Finding the biaxial strain in the (0001) plane that gives Ga3PN2 (P3m1) the density I want

To find the biaxial strain in the (0001) plane at which Ga3PN2 (P3m1) has a density of 5.213 g/cm³ (within 0.010 g/cm³), I ran a series of PBEsol calculations with VASP 6.6.1. The choice is restricted to -1.2, 0, +1.2 and +2.4 %, since those are the only settings at which runs can be made.

The search begins at -1.2 %, which gives 5.407 g/cm³. Because stretching a crystal usually lowers its density, a result that is too high points toward +1.2 %. Running that setting gives 5.214 g/cm³. That meets the target within the tolerance, so we can stop here.